The aim is to determine at which strain along [0001] under uniaxial stress the uniaxial stress of SrLi4 (P6_3/mmc) reaches -0.23 GPa, within 0.04 GPa. This is addressed with calculations at the PBE level in GPAW. Calculations are available only at -2.4, -1.2, +1.2 and +2.4 %.

Starting at +1.2 %, the calculation gives 0.17 GPa. More stretching needs more tensile stress, as is known. As the value so far is too high, the search continues with -1.2 %, which produces -0.26 GPa. This satisfies the tolerance. The search therefore ends, having required two runs in total. By interpolation between the runs, the exact target of -0.23 GPa would correspond to about -1.03 %.